Our target is a volume per atom of 10.385 Å³ for Ta2NbVC4 (Pmm2), with a tolerance of 0.005 Å³. The quantity to vary is the strain along [100] under uniaxial stress. Calculations are done with PET-OMAD-S in UPET. Runs are possible only at the settings -2.25, -1.5, -0.75 and 0 %.

We begin at -0.75 %. The result is 10.461 Å³. The value so far is too high. We know that stretching a crystal usually gives it more volume. This tells us which side to search. The next setting is -2.25 %, and it gives 10.388 Å³. That is close enough to 10.385 Å³. No further run is needed.